# Finding the biaxial strain in the (11-20) plane that gives AlP (wurtzite) a chosen minimum optical phonon frequency

For AlP (wurtzite) we are looking for the biaxial strain in the (11-20) plane that gives a minimum optical phonon frequency of 90.6 cm⁻¹, with a tolerance of 0.6 cm⁻¹. The calculations use GFN1-xTB in tblite 0.8.0. The list of possible settings is short: -3.6, -2.4, -1.2 and 0 %. Nothing outside that list can be run.

Starting at -2.4 %, we get 87.1 cm⁻¹. The result is too low, and we need a second point to know which way to move. At 0 % we get 94.2 cm⁻¹.

The linear estimate from the last two runs is about -1.2 %. We take -1.2 %, the nearest setting we have, which gives 90.7 cm⁻¹. That falls within the tolerance, so we are done.

The table below lists every run from this section, in the order we ran them.

<table>
<tr><th>strain (%)</th><th>min. optical phonon at Γ (cm⁻¹)</th></tr>
<tr><td>-2.4</td><td>87.1</td></tr>
<tr><td>0</td><td>94.2</td></tr>
<tr><td>-1.2</td><td>90.7</td></tr>
</table>